Calculations with PW91 in GPAW 26.7.0 were used to find the share of Mg replaced by Zn at which the mean nearest-neighbour distance of MgO (rock salt) is 2.153 Å, within 0.002 Å. Only 0, 25, 50, 75 and 100 % can be run, and nothing in between.

I began at 25 % and got 2.134 Å. That is too low, and one run does not show which direction helps, so I ran 0 % as well: 2.124 Å. Fitting a line through the last two results puts the target near 73 %. I ran the nearest setting, 75 %: 2.152 Å. That is within the tolerance of the target, so the search stops here after three runs.